Biaxial strain in the (100) plane as a handle on the band gap of Zn2TeSe (P-4m2)

In this exercise, the biaxial strain in the (100) plane is varied until the band gap of Zn2TeSe (P-4m2) lies within 0.005 eV of 0.531 eV. The band gap is calculated with PBEsol+SOC in GPAW. Structures were not relaxed with the method used here but earlier, with PBE. You may choose from -1, -0.5, 0, +0.5 and +1 %, and no other settings are possible.

At 0 %, the first run gives 0.504 eV. With the result below the target and only one run done, the direction is unclear. A run at -1 % gives 0.541 eV. Drawing a straight line through the last two results gives an estimate of about -0.73 %. We run at -0.5 %, the nearest available setting, and get 0.528 eV. That is close enough to 0.531 eV to lie within the tolerance, so the search stops after three runs.